### Finding the biaxial strain in the (100) plane that gives ZrCu (Cmcm) a chosen mean nearest-neighbour distance

My aim was to find the biaxial strain in the (100) plane for which the mean nearest-neighbour distance of ZrCu (Cmcm) comes to 2.601 Å with an accuracy of 0.004 Å. I did this with PBEsol in GPAW. I could only run the calculations at -3, -1.5, 0, +1.5 and +3 %.

My first run, at 0 %, gave 2.619 Å. The value so far was too high. Since stretching a crystal usually moves its atoms apart, I moved to −3 %, which gave 2.582 Å. Using the last two runs for a linear estimate, I expected the target at roughly −1.5 %. At −1.5 %, the closest setting I had, the result was 2.598 Å. That is close enough to the target of 2.601 Å, and the search ended after three runs.